Using PBEsol in VASP, we search for the biaxial strain in the (0001) plane at which the band gap of Y3AlO6 (R3) equals 4.785 eV to within 0.030 eV. We should keep in mind that runs are possible only at -1.6, -0.8, 0, +0.8 and +1.6 %.

Our first run is made at 0 % and returns 4.571 eV.

That lies below the target. With only one run we do not yet know which way to move, so we add a run at +0.8 %, which yields 4.450 eV.

The straight line through the two most recent runs crosses the target at about −1.41 %. Taking the closest available setting, −1.6 %, we find 4.804 eV.

Since this is within the tolerance of the target, the search ends at this point.